For AlGa2InSb2As2 (Cm), the aim is a lattice parameter a of 14.29 Å within 0.01 Å, reached by varying the pressure. The runs use PBE in the unnamed code. Calculations are available only at the settings 0, 0.5, 1 and 2 GPa.

At 1 GPa, the initial run gives 14.20 Å.

Physical reasoning fixes the next step. The present value is too low, and pressure usually shortens the lattice parameters, so the search continues with 0 GPa, giving 14.29 Å.

This satisfies the tolerance, which concludes the search.